Search among 12 selenium vacancies in crystals that contain sulfur for a defect formation energy of 0.942 eV, within 0.060 eV. Method: PET-OMat-S+D3(BJ) in UPET, one candidate per run.

Previously calculated maximum shifts of a host atom of the candidates are as follows.

```
candidate    crystal structure                                                                  defect  max. shift of a host atom (Å)
ZrHf3Se3S5                  Pm                              Se vacancy (site 3 of 3), cell of 35 atoms                           0.34
MoSeS                     P3m1                              Se vacancy (site 4 of 4), cell of 35 atoms                           0.06
W4Se3S5                   P3m1                              Se vacancy (site 3 of 3), cell of 35 atoms                           0.07
In2SeS                     R3m                                            Se vacancy, cell of 27 atoms                           0.39
SnSeS                     P3m1  Se vacancy, +0.8% biaxial strain in the (0001) plane, cell of 26 atoms                           0.26
W3MoSe4S4                 Pmm2                     Se vacancy (next to 1 Mo and 2 W), cell of 23 atoms                           0.06
GaTlSeS                   P3m1                             Se vacancy (next to 3 Tl), cell of 31 atoms                           0.99
Ga6In2Se5S3               P3m1                              Se vacancy (site 5 of 5), cell of 47 atoms                           0.36
Hf3Se2S4                  P3m1                              Se vacancy (site 1 of 2), cell of 35 atoms                           0.05
HfSnSe3S                  P3m1                              Se vacancy (site 2 of 3), cell of 23 atoms                           0.62
ZrHf2Se2S4                C2/m                                            Se vacancy, cell of 26 atoms                           0.26
Mo4SeS7                   P3m1                                            Se vacancy, cell of 47 atoms                           0.04
```

Earlier results for selenium vacancies in crystals that contain sulfur show that those with a larger maximum shift of a host atom mostly have a lower defect formation energy. This guides the choice of candidates.

The first candidate is the Se vacancy in SnSeS, with a defect formation energy of 1.656 eV. Too high. Next is the Se vacancy in HfSnSe3S, with the larger maximum shift of a host atom of 0.62 Å, giving 1.523 eV. A candidate with a larger maximum shift of a host atom should bring the value down. The next one is the Se vacancy in GaTlSeS, whose maximum shift of a host atom is 0.99 Å, and it gives 0.960 eV. This crystal is the one sought. Search complete.